Question: which of the 15 titanium vacancies in crystals that contain titanium has a defect formation energy of 2.0 eV, within 0.2 eV? I calculate the defect formation energy with PBEsol in the unnamed code, one candidate at a time.

From earlier calculations I already have the outward shift of the neighbours of each candidate:

```json
[
  {"candidate": "ZrHfTi2N4", "crystal structure": "I-4m2", "defect": "Ti vacancy (site 2 of 2), cell of 31 atoms", "mean outward shift of neighbours (Å)": 0.1},
  {"candidate": "Zr3Ti4N7", "crystal structure": "C2/m", "defect": "Ti vacancy (site 2 of 2), cell of 41 atoms", "mean outward shift of neighbours (Å)": 0.1},
  {"candidate": "HfTi", "crystal structure": "Cm", "defect": "Ti vacancy (site 1 of 3), cell of 35 atoms", "mean outward shift of neighbours (Å)": 0.0},
  {"candidate": "Zr2Ti3", "crystal structure": "Cm", "defect": "Ti vacancy (site 4 of 6), cell of 29 atoms", "mean outward shift of neighbours (Å)": 0.0},
  {"candidate": "Ti5Ge3N", "crystal structure": "P6_3/mcm", "defect": "Ti vacancy (8-fold site), cell of 35 atoms", "mean outward shift of neighbours (Å)": -0.1},
  {"candidate": "HfTi4N5", "crystal structure": "R-3m", "defect": "Ti vacancy (site 1 of 2), cell of 39 atoms", "mean outward shift of neighbours (Å)": 0.1},
  {"candidate": "TiTaNb2C4", "crystal structure": "P4mm", "defect": "Ti vacancy, cell of 31 atoms", "mean outward shift of neighbours (Å)": 0.1},
  {"candidate": "Hf2Ti5IrSi8", "crystal structure": "Pm", "defect": "Ti vacancy (site 4 of 5), cell of 31 atoms", "mean outward shift of neighbours (Å)": -0.1},
  {"candidate": "Ti3NbCN3", "crystal structure": "R3m", "defect": "Ti vacancy (site 3 of 3), cell of 31 atoms", "mean outward shift of neighbours (Å)": 0.1},
  {"candidate": "ZrTiN2", "crystal structure": "P4/mmm", "defect": "Ti vacancy, cell of 31 atoms", "mean outward shift of neighbours (Å)": 0.1},
  {"candidate": "Ti3SeS5", "crystal structure": "–", "defect": "Ti vacancy (next to 5 S and 1 Se), sheet, cell of 26 atoms", "mean outward shift of neighbours (Å)": 0.3},
  {"candidate": "TiPtGe", "crystal structure": "R3m", "defect": "Ti vacancy, −0.5% biaxial strain in the (111) plane, cell of 23 atoms", "mean outward shift of neighbours (Å)": 0.0},
  {"candidate": "LiTi2O4", "crystal structure": "spinel", "defect": "Ti vacancy, cell of 27 atoms", "mean outward shift of neighbours (Å)": 0.2},
  {"candidate": "Ti3NbO8", "crystal structure": "Cmmm", "defect": "Ti vacancy (site 2 of 2), cell of 23 atoms", "mean outward shift of neighbours (Å)": 0.1},
  {"candidate": "HfTiN", "crystal structure": "Cmmm", "defect": "Ti vacancy, cell of 23 atoms", "mean outward shift of neighbours (Å)": 0.0}
]
```

I go by a trend from earlier results for titanium vacancies in crystals that contain titanium: the ones with a larger outward shift of the neighbours mostly also have a higher defect formation energy.

I begin with the Ti vacancy in Zr3Ti4N7 and get 3.4 eV. The result is too high. Next is the Ti vacancy in HfTi, with an outward shift of the neighbours of 0.0 Å, which is smaller. It gives 1.9 eV. This is the crystal sought. Search finished after two runs.